The elastic constant C11 of crystals that contain boron: a screening for a target value

We seek a crystal with an elastic constant C11 of 429.5 GPa, within 10.0 GPa, among 10 crystals that contain boron. Each candidate is calculated in turn with PET-MAD-S 1.6, using UPET. Previous calculations have determined the formation energy of all candidates. The table gives these results.

\begin{tabular}{lrr}
\hline
candidate & structure & formation energy (eV/atom) \\
\hline
BSi2As & I-42d & -0.10 \\
Ga5BAs2N4 & P3m1 & -0.34 \\
B4Sb2AsP & P-42m & 0.10 \\
InB2P3 & R3 & -0.02 \\
B4PN3 & P-43m & -0.61 \\
TaNbB2 & P4/mmm & -0.69 \\
InB2P3 & P3m1 & -0.09 \\
BaB6 & Pm-3m & -0.53 \\
TaNbB2 & P-6m2 & -0.16 \\
InBSbAs & P3m1 & 0.12 \\
\hline
\end{tabular}

Among crystals that contain boron, a higher formation energy mostly goes with a smaller value of the elastic constant C11, according to earlier results. The search uses this relation.

The search starts with Ga5BAs2N4, which gives 238.9 GPa. The target lies above this value. The next crystal should have a lower formation energy, and TaNbB2 (P4/mmm), at −0.69 eV/atom, is chosen. Its result is 428.1 GPa. It meets the target of 429.5 GPa within the tolerance. The search ends after two runs.